Among 13 crystals of space group R-3m that contain nitrogen, we want one with a minimum direct gap of 1.437 eV, accepting a deviation of up to 0.040 eV. The candidates are run one by one with PBEsol in Quantum ESPRESSO. We did not relax the structures with the same method. They had been relaxed with PBE before these calculations. To guide the choice, the table gives the mean atomic mass of every candidate, which we already have.

```
candidate   mean atomic mass (u)
HfSi5N8                    30.78
CaCN2                      20.03
Sc3Al4InN8                 29.35
ScGaN2                     35.67
ScAlN2                     24.99
Y2Sc2Al3N7                 31.91
Si5PbN8                    32.83
Sc4GaN5                    31.96
Si5GeN8                    23.22
ZrSi5N8                    24.55
Y3GaN4                     49.06
Sc4InN5                    36.47
Sc3Al2N5                   25.89
```

A useful guide comes from earlier results for crystals of space group R-3m that contain nitrogen: where the mean atomic mass is higher, the minimum direct gap is mostly smaller.

We started with CaCN2, which gives 4.296 eV. Too high. We therefore moved to a higher mean atomic mass and took Y3GaN4, with 49.06 u. It yields 1.341 eV. The target lies higher, so we went to a crystal with a lower mean atomic mass: Sc4InN5, at 36.47 u, which gives 1.360 eV. That is too low, so the next candidate should have a lower mean atomic mass. We chose ScGaN2, whose mean atomic mass is 35.67 u, and it gives 1.232 eV. The result for ScGaN2 moved away from the target, against the rule of thumb, so the mean atomic mass is not all that counts. Since the value is too low, we picked Sc4GaN5, which has a lower mean atomic mass of 31.96 u. The result is 1.307 eV. Drawing a straight line through the last two results, we expect the target at a mean atomic mass of roughly 25.53 u. Sc3Al2N5, with 25.89 u, is the nearest remaining candidate and gives 1.462 eV. This crystal meets the target within the tolerance, so no further candidates were needed after six runs.